Target density of states near the Fermi level search in crystals that contain tungsten

This search goes through 16 crystals that contain tungsten, calculating the density of states near the Fermi level of each in turn with LDA (VWN) in FLEUR MaX-R8.1, until one reaches 1.231 states/eV per atom within 0.040 states/eV per atom. Relaxation of the structures had been done with PBEsol ahead of these runs.

For guidance, the known mean atomic mass of each candidate appears in the following table.

```
candidate   structure  mean atomic mass (u)
TiW            P2_1/m                115.85
TiWGe4         P4/mmm                 87.04
WSiC2            P3m1                 58.99
ZrWN2           P-3m1                 75.77
TaV2WC4          C2/m                 64.34
Fe3W       Cu3Au type                 87.84
VWSi4            Cmmm                 57.85
TaWMo2As4       P-6m2                107.05
TiCuAgW          P4mm                100.78
ZrWSi            P3m1                101.05
Al3W2          I4/mmm                 89.73
Ta2WC3          P-3m1                 96.96
Sr2FeWSe6       Fm-3m                 88.88
TiNiCuW          P4mm                 88.49
TaWO4            Cmmm                 71.46
WSb2             Pnnm                142.45
```

Guiding the choice is a trend from earlier results for crystals that contain tungsten: those with a higher mean atomic mass mostly have a higher density of states near the Fermi level. A first calculation, for Sr2FeWSe6, returns 0.823 states/eV per atom. With the value too low, TiW is tried next for its higher mean atomic mass of 115.85 u. Result: 1.207 states/eV per atom. This crystal is the one sought, matching 1.231 states/eV per atom. The search ends after two runs.